Target: a mean nearest-neighbour distance of 2.72 Å within 0.02 Å, among 12 crystals that contain aluminium. Each candidate is calculated in turn with PET-OMat-S in UPET. Known mean atomic mass of the candidates:

<table>
<tr><th>candidate</th><th>structure</th><th>mean atomic mass (u)</th></tr>
<tr><td>AlGa2Sb3</td><td>Cc</td><td>88.62</td></tr>
<tr><td>Y2AlN3</td><td>P-3m1</td><td>41.14</td></tr>
<tr><td>AlGaInSb3</td><td>Cc</td><td>96.13</td></tr>
<tr><td>Sc2Al2GaN5</td><td>Imm2</td><td>28.36</td></tr>
<tr><td>InAlN2</td><td>Cmmm</td><td>42.45</td></tr>
<tr><td>BeAl2SiP4</td><td>I-42m</td><td>26.87</td></tr>
<tr><td>Al2In2Sb3As</td><td>Pmm2</td><td>90.48</td></tr>
<tr><td>Al2Ga2SbAs2P</td><td>Fmm2</td><td>62.00</td></tr>
<tr><td>Al3C2F</td><td>P-4m2</td><td>20.66</td></tr>
<tr><td>Rb2AlTlCl6</td><td>P4/mmm</td><td>61.50</td></tr>
<tr><td>Al5InP6</td><td>Cm</td><td>36.30</td></tr>
<tr><td>Al5Ga4In3As12</td><td>P1</td><td>69.06</td></tr>
</table>

Earlier results for crystals that contain aluminium show that a higher mean atomic mass mostly goes with a larger mean nearest-neighbour distance. This guides the choice among the candidates.

For InAlN2, the first candidate, the mean nearest-neighbour distance is 2.13 Å. To bring the value up, AlGaInSb3 with a higher mean atomic mass (96.13 u) is calculated next: 2.72 Å. The result is within the tolerance, and this crystal is the one sought.